Finding the biaxial strain in the (0001) plane at which W6Mo (R-3) reaches a target density

Finding the biaxial strain in the (0001) plane at which the density of W6Mo (R-3) is 17.5 g/cm³, within 0.1 g/cm³, took several MACE-MPA-0 calculations in MACE 0.3.16, which I describe below. Runs are possible only at 0, +1.5, +3 and +4.5 %, so that is the set of settings to choose from.

My starting point was 0 %, and the result there was 17.8 g/cm³. The value so far was too high, and since stretching a crystal usually lowers its density, the next setting had to lie on the side that corrects this. I chose +3 %, which gave 17.2 g/cm³.

From a linear estimate based on the last two runs, the target should lie near +1.5 %, so I went to the nearest available setting, +1.5 %, and got 17.5 g/cm³. Since this lies within the tolerance, the search was complete after three runs.